**Finding a wanted bulk modulus among crystals of space group Pm**

I used SevenNet-0 in SevenNet to find which of 11 crystals of space group Pm reaches a bulk modulus of 68.12 GPa. The tolerance was 4.00 GPa, and each run covered one candidate.

From earlier calculations we have the volume per atom for each candidate:

| candidate | volume per atom (Å³) |
|---|---|
| LiSc2NbO6 | 14.2 |
| CoPtIr2Si4 | 13.9 |
| NiAg4PdSn2 | 17.7 |
| Zn4Te2SeS | 25.7 |
| PdPt3SiGe3 | 16.4 |
| GeSn5N8 | 16.6 |
| Ni8Si3Ge5 | 13.1 |
| PdPt3Ge4 | 16.8 |
| Si5Ge8Sn6C | 24.6 |
| Al6Sb2AsP3 | 23.8 |
| In8Sb3As2P3 | 30.8 |

For crystals of space group Pm, earlier results link the two properties in opposite directions. Those with a larger volume per atom mostly have a lower bulk modulus. I picked candidates on that basis.

In8Sb3As2P3 came first. Its bulk modulus is 40.60 GPa. The value is too low. Next came Si5Ge8Sn6C, with a smaller volume per atom of 24.6 Å³. That gives 55.76 GPa. The linear estimate from the last two results points to a volume per atom near 19.5 Å³. The closest remaining candidate is NiAg4PdSn2, with 17.7 Å³. Its result is 94.60 GPa. A straight line through the last two points suggests a volume per atom of about 22.4 Å³. So I took Al6Sb2AsP3, at 23.8 Å³, the closest remaining match. That gives 68.99 GPa. So this is the crystal that meets 68.12 GPa.